**Screening of crystals that contain aluminium for a target refractive index**

Sought: a crystal, out of 10 crystals that contain aluminium, whose refractive index is within 0.03 of 2.64. Method: r2SCAN+D3(BJ). Program: the unnamed code. One candidate per run.

Table: minimum direct gap of the candidates, from earlier calculations.

<table>
<tr><th>candidate</th><th>structure</th><th>minimum direct gap (eV)</th></tr>
<tr><td>LaYAl2O6</td><td>R32</td><td>5.100</td></tr>
<tr><td>AlAgSe2</td><td>P3m1</td><td>1.645</td></tr>
<tr><td>AlCuS2</td><td>I-42d</td><td>2.267</td></tr>
<tr><td>AlAgO2</td><td>P3m1</td><td>2.399</td></tr>
<tr><td>InAlN2</td><td>P3m1</td><td>1.396</td></tr>
<tr><td>LuYAl2O6</td><td>Imm2</td><td>5.143</td></tr>
<tr><td>YScAlN3</td><td>P3m1</td><td>1.901</td></tr>
<tr><td>ScAlO3</td><td>R3c</td><td>5.408</td></tr>
<tr><td>AlN</td><td>wurtzite</td><td>4.963</td></tr>
<tr><td>AlPSe2S2</td><td>C2</td><td>2.108</td></tr>
</table>

In earlier results for crystals that contain aluminium, minimum direct gap and refractive index mostly move in opposite directions, with a larger minimum direct gap corresponding to a lower refractive index. Candidates are chosen accordingly.

1. The search begins with LuYAl2O6, for which the calculated refractive index is 1.98.
2. Too low. Moving to a smaller minimum direct gap, YScAlN3 (1.901 eV) is calculated next and gives 2.84.
3. A straight line through the last two results puts the target at a minimum direct gap of about 2.655 eV. Of the remaining candidates, AlAgO2 comes nearest (2.399 eV). It gives 2.23.
4. By a linear estimate, the target corresponds to a minimum direct gap of roughly 2.064 eV. Of those left, AlPSe2S2, at 2.108 eV, is the closest and yields 2.33.

Search ended without a match. From the results obtained and the search rule, the wanted crystal should have a minimum direct gap between 1.901 eV and 2.108 eV. No untried candidate falls in this interval. Closest result: YScAlN3, with 2.84.